The biaxial strain in the (001) plane that gives SiSnSe2S2 (C2) a chosen density

This entry records a search for the biaxial strain in the (001) plane at which SiSnSe2S2 (C2) attains a density of 3.703 g/cm³ to within 0.010 g/cm³, using PBEsol in the unnamed code. For this question the available runs cover 0, +1.5, +3 and +4.5 % only.

The search begins at +3 %, where the result is 3.732 g/cm³. The value so far is too high, and since stretching a crystal usually lowers its density, the next setting to try is +4.5 %, which gives 3.664 g/cm³. Between the neighbouring settings +3 % and +4.5 % the result passes the target of 3.703 g/cm³, but neither of them lands within the tolerance. The best available is +3 %, which gives 3.732 g/cm³, and a straight line drawn between the two results meets the target at about +3.6 %.